Screening crystals of four elements for a given band gap

This entry searches 14 crystals of four elements for one with a band gap of 3.27 eV, within 0.20 eV. Candidates are calculated one by one with r2SCAN in VASP 6.6.1.

Known mean atomic mass for each candidate:

| candidate | mean atomic mass (u) |
|---|---|
| AlAgPbTe4 (I-4) | 121.8 |
| SrGe2PbO6 (R-3m) | 53.6 |
| AlGaIn2P4 (P-4m2) | 56.3 |
| Cs2NaScCl6 (Fm-3m) | 54.6 |
| Li3LaBiP (P3m1) | 66.6 |
| ZrTi3Si2Ge2 (Pm) | 54.5 |
| Hf2V2Si3Ge (Pm) | 77.0 |
| Nb2Ru3MoSi3 (Amm2) | 74.4 |
| Zn4Si3GeN8 (P-4) | 33.2 |
| Ti6Ta5NbAl12 (I4/mmm) | 67.0 |
| Hf2Sn2SeS7 (Cm) | 74.8 |
| Al4SbAs2P (P-42m) | 51.3 |
| MgH4Cl2O2 (C2/m) | 14.6 |
| AlGa5SbAs5 (P2) | 72.7 |

For crystals of four elements, earlier results indicate that the band gap is mostly smaller where the mean atomic mass is higher. The search uses this to decide which candidate to try.

Run 1 is AlAgPbTe4. Its band gap comes out as 0.00 eV. Below the target. A lower mean atomic mass is needed, so Hf2V2Si3Ge comes next, with 77.0 u. Its result is 0.00 eV. This is too low. The next candidate is Zn4Si3GeN8, whose mean atomic mass is lower, at 33.2 u. It gives 3.39 eV. This is the crystal searched for. The search ends.